The mean nearest-neighbour distance of SrGa2As2 (P2_1/c) should reach 2.6127 Å, within 0.0010 Å. The biaxial strain in the (001) plane needed for this is found by PBEsol calculations in GPAW. Results can be obtained for -3, -2, -1 and 0 %, but not for intermediate or other settings.

We start at 0 % and obtain 2.6233 Å. The value so far is too high. Since stretching a crystal usually moves its atoms apart, the next setting is −1 %, which gives 2.6190 Å. A straight line through the two latest results meets the target near −2.5 %, so −2 % is run next. It gives 2.6151 Å. By linear estimate from the last two runs, the target lies at about −2.6 %. The run at −3 %, the nearest setting available, gives 2.6101 Å. None of the available settings meets the target. The results for −3 % and −2 %, which are neighbours, enclose 2.6127 Å but both lie outside the tolerance. Of the two, −2 % is closer, with 2.6151 Å. Linear interpolation gives an estimate of about −2.5 %.